At which pressure does the lattice parameter c of Fe3Co3Ni2 (Pmmm) reach 7.068 Å, to within 0.004 Å? We answer this with PBEsol calculations in VASP 6.6.1. Runs are possible only at the following settings: 0, 2, 4 and 6 GPa.

Our first run is at 6 GPa. It yields 7.015 Å. So far the result is too low, and pressure usually shortens the lattice parameters. That points to 2 GPa as the next setting. It gives 7.066 Å. The result lies within the tolerance, and the search is done after two runs.